Task: among 13 films that contain gallium, identify one whose ionisation energy is 5.523 eV to within 0.050 eV. The ionisation energy is obtained with PBEsol calculations in the unnamed plane-wave code, one crystal at a time.

From earlier calculations, the band gaps of the candidates are as follows.

```
candidate        crystal structure    film  band gap (eV)
Ga3Sb2As(110)               Cmc2_1   8.3 Å          1.072
GaAg2BS4(100)                  I-4   8.2 Å          1.488
AlGaIn2P4(010)                  Cm   6.0 Å          0.504
GaSb(11-20)               wurtzite   8.6 Å          0.901
GaCdSbSe(11-20)                R3m   6.5 Å          0.820
ScZnGaO4(11-20)                R3m   4.9 Å          2.524
AlGaAsP(010)                    Cm   5.9 Å          0.286
Ga5As3P2(11-20)                R3m   3.9 Å          1.609
ZnGaAgSe3(010)                  Cm   4.0 Å          1.825
AlGa2In2P5(010)                 Cm   4.0 Å          1.830
GaInO3(0001)                   R-3  18.8 Å          1.699
TaGaO4(010)                   P2/c  11.2 Å          3.177
GaInAs2(11-20)                P3m1  10.3 Å          0.928
```

In earlier results for films that contain gallium, the band gap and ionisation energy mostly rise together, a larger band gap going with a higher ionisation energy. This shapes the choice.

The first candidate is Ga3Sb2As(110). Its ionisation energy comes out at 4.877 eV. Since the value falls short of the target, we choose a larger band gap: ZnGaAgSe3(010) (1.825 eV), which gives 5.504 eV. That matches the target within the tolerance, and the search is complete after two runs.